This work finds, by AM05 calculations with VASP, the biaxial strain in the (111) plane for which the density of SiC (zinc blende) equals 3.17 g/cm³ to within 0.01 g/cm³. We considered exclusively the values -1, 0, +1 and +2 %.

At +2 %, the initial calculation yields 3.11 g/cm³. Because stretching a crystal usually lowers its density, a result that is too low points to 0 % as the next setting. This run gives 3.22 g/cm³. From a straight line through the two latest results, the target lies near +0.9 %. We use +1 %, the closest setting, and obtain 3.17 g/cm³. The result agrees with the target of 3.17 g/cm³ within the tolerance, and the search is complete.